**Volume per atom of SeCO (R3m) as a function of biaxial strain in the (10-10) plane**

We search for the biaxial strain in the (10-10) plane that brings the volume per atom of SeCO (R3m) to 27.60 Å³ ± 0.08 Å³, using SevenNet-l3i5+D3(BJ) in SevenNet 0.13.0. The accessible settings are limited to 0, +1.5, +3 and +4.5 %.

A first calculation at 0 % returns 26.55 Å³.

The current value is too low. It is known that stretching a crystal usually gives it more volume. Accordingly, +3 % comes next and yields 27.56 Å³.

This is within the tolerance, so the search ends after two runs.